### Which of the crystals that contain silicon comes closest to the wanted transverse speed of sound

This page tracks a search through 8 crystals that contain silicon for a transverse speed of sound of 3.3 km/s within 0.1 km/s, with each candidate calculated separately in UPET 0.3.1 at the PET-MAD-S 1.6 level.

The table below collects the volume per atom for every candidate, taken from earlier calculations.

| candidate | volume per atom (Å³) |
|---|---|
| SiGe18Pb (Pm) | 23.69 |
| NiSi2 (fluorite) | 12.90 |
| CuSiP2 (I-42d) | 17.67 |
| Si9Ge5 (Cm) | 21.02 |
| Cu2HgSiSeS3 (Cm) | 20.00 |
| ZrTiTa4Si12 (P2) | 14.52 |
| Si2GeSn2 (R3m) | 26.46 |
| ZrHf3SiCN2 (P1) | 14.14 |

Among crystals that contain silicon, a larger volume per atom has mostly gone together with a lower transverse speed of sound in earlier results. We use this to choose the next candidate. The search begins with NiSi2, at 4.2 km/s. The target lies below this value. The next crystal should have a larger volume per atom, and Cu2HgSiSeS3, at 20.00 Å³, is chosen. Its result is 2.2 km/s. Drawing a straight line through the two latest results suggests a volume per atom of roughly 16.10 Å³. The closest remaining crystal is CuSiP2, at 17.67 Å³, which yields 2.7 km/s. A straight line through the last two results puts the target at a volume per atom of about 14.87 Å³. Of the remaining candidates, ZrTiTa4Si12 comes nearest with 14.52 Å³, and it gives 4.1 km/s. The search is closed without a match. In the course of four runs, the computed results and the search rule together indicated that the crystal we want should have a volume per atom between 14.52 Å³ and 17.67 Å³, yet none of the candidates still left to try has a volume per atom in that span. The closest we came was with CuSiP2, at 2.7 km/s.